Task: find the strain along [010] under uniaxial stress that gave TaNbCN (Pmm2) a volume per atom of 11.29 Å³, to within 0.01 Å³. The calculations were done with r2SCAN in VASP. Only 0, +1, +2 and +3 % were open to calculation, so the answer had to be chosen from among these values.

A first run was made at 0 %. It gave 11.16 Å³. The result so far was too low. Since stretching a crystal usually gives it more volume, the next run used +2 %, which gave 11.29 Å³. With the result inside the tolerance around the target of 11.29 Å³, the search finished after two runs.